Which of 12 crystals that contain silver had a maximum zone-centre phonon frequency without LO shift of 180 cm⁻¹, within 10 cm⁻¹? We calculated one candidate after another with PBE in VASP 6.6.1.

Each candidate's mean atomic mass, known beforehand, is listed here.

| candidate | structure | mean atomic mass (u) |
|---|---|---|
| Cs2GaAgCl6 | P-3m1 | 65.61 |
| CuAg3Sn4 | P-3m1 | 107.75 |
| Cs2YAgCl6 | Fm-3m | 67.53 |
| Ni2AgSn | F-43m | 85.99 |
| AgBiO2 | Pmc2_1 | 87.21 |
| Mg2AgAu | Heusler | 88.36 |
| AgAu | P4/mmm | 152.42 |
| CdAg2Sn | P3m1 | 111.72 |
| Ag2PdO2 | Immm | 70.83 |
| TiAl2Ag | Heusler | 52.43 |
| CeAg2As2 | P-3m1 | 101.14 |
| AgBr | rock salt | 93.89 |

We relied on a trend seen earlier for crystals that contain silver, where those with a higher mean atomic mass mostly had a lower maximum zone-centre phonon frequency without LO shift. The first candidate was AgAu, with a maximum zone-centre phonon frequency without LO shift of 146 cm⁻¹. To bring the value up, we picked CdAg2Sn, with a lower mean atomic mass of 111.72 u, and obtained 142 cm⁻¹. The result for CdAg2Sn moved away from the target, against the rule of thumb, so the mean atomic mass was not all that counted. The search went on. To bring the value up, we picked CeAg2As2, with a lower mean atomic mass of 101.14 u, and obtained 166 cm⁻¹. A straight line through the last two results put the target at a mean atomic mass of about 94.97 u. Of those left, AgBr came nearest, at 93.89 u, and gave 68 cm⁻¹. For AgBr, the value went the wrong way, which showed that the mean atomic mass was not the only factor. We carried on. Since the result was too low, we chose Cs2YAgCl6, with a lower mean atomic mass of 67.53 u. It gave 275 cm⁻¹. A linear estimate from the last two results gave a mean atomic mass of about 79.63 u. The closest remaining candidate was Ni2AgSn (85.99 u), which gave 184 cm⁻¹. It met the target of 180 cm⁻¹, so no further crystals were examined.